The question is which biaxial strain in the (001) plane brings the band gap of CsPbBr3 (Pnma) to 4.37 eV, within 0.01 eV. Calculations with PBE0 in VASP 6.6.1 answer it. Structure relaxation used a different method: PBEsol. The set of possible settings is limited to -2.4, -1.2, 0, +1.2 and +2.4 %.

At 0 %, the first result is 4.42 eV. The result lies above the target. With one point, the trend is unknown. The next run, at -2.4 %, gives 4.51 eV.

Fitting a straight line to the last two points puts the target at about +1.3 %. The run at +1.2 %, the nearest option, gives 4.37 eV. This matches the target within the tolerance. The search ends here.